**How pressure controls the change in volume per atom of ZrSi2GeO8 (C2/m)**

The task: find the pressure at which the change in volume per atom of ZrSi2GeO8 (C2/m) comes to -2.053 %, within 0.100 %. The runs use r2SCAN in VASP. Each run must use one of the listed settings. These are 2, 4, 6 and 8 GPa.

The first run, at 4 GPa, gives -1.444 %. The result is too high. One run says nothing about direction. So 2 GPa is tried. The result is -0.737 %. Next comes a linear estimate. The last two runs point to about 5.7 GPa. At 6 GPa, the closest setting, the result is -2.122 %. This is within the tolerance. The search ends.